Here the goal is a volume per atom of 23.46 Å³ for Si3Sn (P3m1), within 0.06 Å³, and the setting to vary is biaxial strain in the (0001) plane. All runs use PET-OMat-S in UPET 0.3.1. Keep in mind that calculations could only be done for -2.4, -1.6, -0.8 and 0 %.

A first run at −0.8 % yields 23.63 Å³. Given that stretching a crystal usually gives it more volume and that the result is too high, −2.4 % is next. That run returned 23.04 Å³. Based on a straight line through the previous two runs, about −1.26 % should do it. Running at −1.6 %, the nearest option, gives 23.33 Å³. Neither −1.6 % nor −0.8 % gets within tolerance, although 23.46 Å³ lies between their results and no setting sits between them. Best of the two is −1.6 % with 23.33 Å³. Linear interpolation suggests the target corresponds to about −1.25 %.